## Searching among crystals of space group Cm for a chosen estimated Vickers hardness

The search covers 10 crystals of space group Cm. The target is an estimated Vickers hardness of 4.31 GPa with a tolerance of 0.07 GPa, and each candidate is calculated singly with PBEsol in the unnamed code. Previous calculations have determined the volume per atom of all candidates. The table gives these results.

```
candidate,volume per atom (Å³)
AlIn2As2P,25.30
Al5Ga3Sb4As4,26.32
Ga6SbAsP4,21.74
AlGa3Sb2As2,25.61
Al5InSbAs4P,24.12
Al2BSb2As,23.03
Al3In5As4P4,24.65
Ga3In3Sb2As4,27.35
Ga3InSb2P2,25.38
AlGa2In3As2P4,23.51
```

For crystals of space group Cm, the estimated Vickers hardness has mostly decreased as the volume per atom increased in earlier results. The choice of the next candidate follows this pattern.

The calculation begins with AlIn2As2P and yields 4.90 GPa. The target lies below this value. The next crystal should have a larger volume per atom, and Al5Ga3Sb4As4, at 26.32 Å³, is chosen. Its result is 4.54 GPa. A straight line through the last two results puts the target at a volume per atom of about 26.97 Å³. Of the remaining candidates, Ga3In3Sb2As4 comes nearest, with 27.35 Å³. It gives 4.28 GPa. This crystal is therefore the one sought, and the search ends.